## Setting the transverse strain of AlB2P3 (P3m1) by adjusting the strain along [0001] under uniaxial stress

The question here is at which strain along [0001] under uniaxial stress the transverse strain of AlB2P3 (P3m1) reaches 0.166 %, to within 0.020 %. We answer it with PBE calculations in VASP 6.6.1. The runs are restricted to -1, -0.5, +0.5 and +1 %. No other settings can be used.

At +1 %, the first value obtained is -0.168 %. So far the result is too low, and we know that a crystal that is stretched in one direction usually shrinks across it. That points to +0.5 % as the next setting. It gives -0.091 %. Drawing a straight line through the last two results puts the target at roughly -1.17 %. We therefore run at -1 %, the closest setting available, and get 0.161 %. This meets the target of 0.166 % within the tolerance, so no further runs are needed.